**Minimum direct gap across crystals of space group Imm2: locating a match**

Which of 11 crystals of space group Imm2 has a minimum direct gap of 0.349 eV, within 0.080 eV? Candidates are calculated one by one with HSE06 in the unnamed plane-wave code. All crystals were relaxed with r2SCAN first. Known in advance, the mean atomic mass of each candidate is listed below:

| candidate | mean atomic mass (u) |
|---|---|
| Sc2Al2Ga2InN7 | 35 |
| Mg5Hg2Te6Se | 98 |
| Ga2In3N5 | 55 |
| Al2Ga2InAs5 | 68 |
| BeHg2S3 | 84 |
| AlGa2AsP2 | 51 |
| GeBi2Te2Se2 | 129 |
| Ga2In3P5 | 64 |
| Ga2In3As5 | 86 |
| GaIn4As2P3 | 77 |
| Zn2CdS3 | 57 |

In earlier results on crystals of space group Imm2, mean atomic masses and minimum direct gaps mostly move in opposite directions: a higher mean atomic mass, a smaller minimum direct gap. That guides the choice. GaIn4As2P3 comes first, with a minimum direct gap of 0.956 eV. The last result is above the target, so the search moves to a higher mean atomic mass. Mg5Hg2Te6Se, with 98 u, gives 1.985 eV. The result for Mg5Hg2Te6Se moved away from the target, against the rule of thumb. Mean atomic mass is not all that counts. To bring the value down, the next candidate has a higher mean atomic mass: GeBi2Te2Se2 (129 u). It returns 0.336 eV. Done in three runs: this crystal is the one that was looked for.